**Crystals of three elements with a prescribed band gap**

Calculations with r2SCAN+D3(BJ) in GPAW, done one candidate at a time, are used to find which of 11 crystals of three elements has a band gap of 3.18 eV within 0.10 eV. Relaxed structures served as input, obtained beforehand with PBEsol. Below, the candidates appear with their mean atomic mass, which is known in advance.

\begin{tabular}{lr}
\hline
candidate & mean atomic mass (u) \\
\hline
In2AsP (P3m1) & 83.9 \\
Ga2InP3 (I-4m2) & 57.9 \\
Li2AuGe (F-43m) & 70.9 \\
InBP2 (P3m1) & 46.9 \\
GaInP2 (P3m1) & 61.6 \\
MgGeN2 (I-42d) & 31.2 \\
Li2AuSn (F-43m) & 82.4 \\
NaAgCl2 (R3m) & 50.4 \\
Al2InSb3 (I-4m2) & 89.0 \\
SiGe3O8 (Immm) & 31.2 \\
AlGa2As3 (P3m1) & 65.2 \\
\hline
\end{tabular}

Earlier results for crystals of three elements show that those with a higher mean atomic mass mostly have a smaller band gap. This guides the choice among the candidates.

Ga2InP3 comes first. Its band gap is 1.70 eV.

The value is below the target. A candidate with a lower mean atomic mass, MgGeN2 at 31.2 u, gives 3.21 eV.

The search ends here, since this crystal meets the target of 3.18 eV.